Tuning the mean nearest-neighbour distance of Ti2MnOs (Heusler) through the share of Os replaced by Be

At which share of Os replaced by Be does the mean nearest-neighbour distance of Ti2MnOs (Heusler) reach 2.64 Å, within 0.01 Å? Calculations with PET-OMat-S in UPET are used to find out. The accessible settings are limited to 0, 25, 50, 75 and 100 %.

Starting at 100 %, the calculation returns 2.57 Å. A value too low at the extreme setting leaves settings on one side only. Of these, 75 % comes next. Its result is 2.58 Å. The target has not yet been reached in this direction, so 50 %, further along, is tried next and gives 2.60 Å. The direction was right and the step too short. At 25 %, further on, the value is 2.62 Å. The value moved toward the target without reaching it, so the search continues to 0 %. There the result is 2.64 Å. The search ends here, after five runs. The result is within the tolerance.